For Si3N4 (P6_3/m), we vary the share of Si replaced by Sn until the volume per atom matches 10.3 Å³ to within 0.3 Å³, calculated with MS2 in VASP 6.6.1. No setting other than 0, 16.7, 50, 83.3 and 100 % can be sampled.

We start at 100 % and obtain 16.6 Å³. The opening run at the edge of the range produced a value that is too high. With one side excluded, the search continues at 50 %, which yields 13.1 Å³. From a straight line through the last two runs, the target lies near 10 %. Running at the nearest setting, 16.7 %, yields 11.2 Å³. The last two results, joined by a straight line, meet the target at roughly 1 %. At 0 %, the nearest setting, the calculation yields 10.4 Å³. This lies within the tolerance, and the search ends after four runs.